Runs at different values of the pressure were performed with r2SCAN in VASP in order to bring the net spin moment per atom of MnNi (CsCl type) to 2.307 μB, within 0.004 μB. The settings accessible to the calculations are restricted to 0, 4, 8 and 16 GPa.

The search is started at 8 GPa, which yields 2.346 μB.

As the value is too high and one run gives no indication of the direction to take, the calculation is repeated at 4 GPa, yielding 2.370 μB.

The last two runs define a straight line that meets the target near 14.5 GPa. The closest setting that can be used is 16 GPa, which gives 2.306 μB.

This is within the tolerance of the target, 2.307 μB, and the search was ended after three runs.